Finding the biaxial strain in the (001) plane at which Al2Ga2InP5 (I-4m2) reaches a target density

The density of Al2Ga2InP5 (I-4m2) depends on the biaxial strain in the (001) plane. Runs with PBEsol in SIESTA are used to find where it comes to 3.559 g/cm³, within 0.009 g/cm³. Runs can only be done at -4.5, -3, -1.5 and 0 %. Nothing in between is available.

The first run, at -3 %, gives 3.679 g/cm³. We know that stretching a crystal usually lowers its density. With the value so far too high, the next setting to try is -1.5 %. It gives 3.618 g/cm³.

A straight line through the last two runs reaches the target at about 0.0 %. The nearest available setting is 0 %, which gives 3.561 g/cm³. The target of 3.559 g/cm³ is met within the tolerance, and the search finishes after three runs.